We want the Fermi velocity of TaC (rock salt) at 9.62 ×10⁵ m/s, within 0.01 ×10⁵ m/s, and need the biaxial strain in the (001) plane that gets us there. Method: LDA, program: VASP. The available settings are limited to -0.8, 0, +0.8 and +1.6 %, and the answer must be sought among these.

At −0.8 % the first run comes out at 9.69 ×10⁵ m/s. Since the first run already used an extreme setting and its value was too high, the search can only move one way. 0 % is next and gives 9.62 ×10⁵ m/s. That matches 9.62 ×10⁵ m/s within the tolerance. Search finished.